A density of states near the Fermi level to order: picking from films with (11-20) faces

To find which of 15 films with (11-20) faces reaches a density of states near the Fermi level of 0.847 states/eV per atom, to within 0.030 states/eV per atom, the candidates go through PBEsol calculations in Quantum ESPRESSO one at a time. Each candidate's mean nearest-neighbour distance has been calculated before. The values are as follows.

```
candidate          crystal structure                     film  mean nearest-neighbour distance (Å)
InBAsN(11-20)                    R3m                    5.2 Å                               1.7663
FeCu(11-20)                     R-3m                    4.9 Å                               2.3779
Sc5Al2B14(11-20)                   –  11 Å, Al at the surface                               1.9790
ZrTiC(11-20)                     R3m                    6.4 Å                               2.0792
ZrHfC2(11-20)                   R-3m                    4.9 Å                               2.2539
Nb2CS(11-20)                P6_3/mmc                    8.2 Å                               2.2336
WMo2N3(11-20)                  P-6m2                    4.3 Å                               2.0671
ScBC(11-20)                 P6_3/mmc                    4.4 Å                               1.8635
ZrTiN2(11-20)                   R-3m                    7.8 Å                               2.0567
ZrNbCN(11-20)                    R3m                    8.0 Å                               2.1189
PdRuSi4(11-20)                  R-3m                    4.0 Å                               2.3975
WP(11-20)                    WC type                    9.6 Å                               2.4198
ZrHfRu2Sb2(11-20)                R3m                    8.8 Å                               2.5967
Hf2Ti2C3N(11-20)                R-3m                    6.3 Å                               2.0499
MnBi(11-20)                NiAs type                    6.3 Å                               2.7872
```

Earlier results for films with (11-20) faces show that those with a larger mean nearest-neighbour distance mostly have a higher density of states near the Fermi level. This guides the choice of the next candidate.

The search starts with ZrHfC2(11-20), whose density of states near the Fermi level turns out to be 0.485 states/eV per atom.

The value is below the target, so the next choice is ZrHfRu2Sb2(11-20), with a larger mean nearest-neighbour distance of 2.5967 Å, and it gives 0.841 states/eV per atom.

The value lies within the tolerance, which makes this crystal the answer to the search.